Which biaxial strain in the (0001) plane puts the density of ZrAs (P6_3/mmc) at 6.65 g/cm³, allowing 0.01 g/cm³ either way? Runs with PET-MAD-S 1.6 in UPET provide the answer. Runs were possible at a fixed set of values, namely -1, 0, +1 and +2 %.

A first run at 0 % returns 6.71 g/cm³.

The value stands too high at this point. Because stretching a crystal usually lowers its density, the right move is clear. The search goes to +1 %. There it finds 6.65 g/cm³.

That is within the tolerance, so the search ends here.